Effect of strain along [001] under uniaxial stress on the uniaxial stress of Zn2SiGeN4 (Pc)

To find the strain along [001] under uniaxial stress that gives Zn2SiGeN4 (Pc) a uniaxial stress of 6.98 GPa (within 0.70 GPa), we ran a series of PET-MAD-S 1.6 calculations in UPET. Only the settings -2.4, -1.2, +1.2 and +2.4 % can be used here, so any value in between has to be judged from these runs.

Starting at -2.4 %, we obtain -7.11 GPa. At this point the result is too low. It is known that more stretching needs more tensile stress. Following that, the next run uses -1.2 %, and the value there is -3.59 GPa. Fitting a straight line to the last two runs gives about +2.4 %. The nearest available setting, +2.4 %, yields 6.93 GPa. This falls inside the tolerance, so no further runs are needed. In total the search took three runs.